There are 11 candidates, all crystals of four elements. The goal is a mean nearest-neighbour distance of 2.104 Å, with a tolerance of 0.030 Å. Calculations use PBEsol in VASP, one crystal at a time. Each candidate's mean atomic mass is listed below. No calculation is needed for it.

<table>
<tr><th>candidate</th><th>mean atomic mass (u)</th></tr>
<tr><td>Sn4Te2SeS (C2/m)</td><td>105.1</td></tr>
<tr><td>NiCu4AgBi2 (Pm)</td><td>104.8</td></tr>
<tr><td>ScGa3In2N6 (P3m1)</td><td>47.3</td></tr>
<tr><td>Zr2SiGeSe8 (Pmmm)</td><td>76.2</td></tr>
<tr><td>AlIn5WO12 (P1)</td><td>51.4</td></tr>
<tr><td>AlGaAu6Cl12 (R-3m)</td><td>85.2</td></tr>
<tr><td>Ba2LaSbO6 (R-3)</td><td>63.1</td></tr>
<tr><td>CoNi3Si3Ge (Imm2)</td><td>49.0</td></tr>
<tr><td>LiTi2AlO6 (Pmm2)</td><td>22.6</td></tr>
<tr><td>Sc3AlB2N6 (Cm)</td><td>22.3</td></tr>
<tr><td>Sr2CN2Cl2 (C2/m)</td><td>40.9</td></tr>
</table>

Earlier results cover crystals of four elements. In these, the mean nearest-neighbour distance is mostly larger where the mean atomic mass is higher. The search uses this as a guide. The opening candidate, Sn4Te2SeS, yields 2.969 Å. Too high. Sr2CN2Cl2, with a lower mean atomic mass of 40.9 u, comes next. It yields 2.122 Å. This is the crystal sought. The search ends.